We want to find the strain along [110] under uniaxial stress that brings the mean nearest-neighbour distance of Pt (fcc) to 2.749 Å, with a tolerance of 0.001 Å, using PBEsol calculations in the unnamed plane-wave code. Runs are available only at 0, +1.5, +3 and +4.5 %, and no intermediate settings may be used.

We begin at 0 % and obtain 2.770 Å.

With the first setting taken from one end of the range, the value it gives is too high, and so the search can only continue in one direction. Moving on to +3 %, we obtain 2.749 Å. Since this is close enough to the target of 2.749 Å, no further runs are needed.